This search varies the pressure for Ti6Ga16Ni7 (Fm-3m) until its change in volume per atom comes within 0.20 % of -1.93 %. Each run uses PBEsol in VASP. Runs are possible only at 1.5, 3, 4.5 and 6 GPa.

Starting at 6 GPa, the calculation returns -4.21 %. The first run sits at an end of the available range, and its value is too low. This leaves settings on one side only. The next run uses 4.5 GPa and gives -2.98 %. The last two runs, joined by a straight line, point to about 3.2 GPa. The next run, at 3 GPa, the nearest available setting, gives -2.06 %. That is within the tolerance. The search ends after three runs.